**Searching crystals that contain tellurium for a chosen minimum direct gap**

Which of 12 crystals that contain tellurium gives a minimum direct gap of 1.9 eV? We accept results within 0.1 eV. Calculations use HSE06@PBE in GPAW 26.7.0, one candidate at a time. All calculations start from structures relaxed with r2SCAN+D3(BJ).

For all candidates, the mean atomic mass is known in advance:

```
candidate,mean atomic mass (u)
W3TeSe2S3 (Cm),103.69
BiSbTe3 (P2/m),142.71
W4TeSe4S3 (P3m1),106.25
Ga3InTe4 (P3m1),104.30
BiSb3Te5Se (Cm),129.12
TeH2O4 (P2_12_12_1),27.66
Bi5SbTe7Se2 (P3m1),147.85
Te3Cl2 (P2_1/c),90.74
In3TeSeS (Cm),97.18
In8Te2Se3S3 (Cm),94.18
TeBr (C2/m),103.75
AlTe (C2/m),77.29
```

In earlier results for crystals that contain tellurium, candidates whose mean atomic mass is higher mostly have a minimum direct gap that is smaller. We rely on this when choosing.

1. Candidate 1 is BiSb3Te5Se. It gives 0.4 eV.
2. The value falls short. AlTe has a lower mean atomic mass, namely 77.29 u. We calculate it and get 2.3 eV.
3. A straight line through the last two results puts the target at a mean atomic mass of about 88.20 u. Of the remaining candidates, Te3Cl2 comes nearest (90.74 u). It gives 1.9 eV.

The result is close enough to the target. So this crystal is the one we wanted.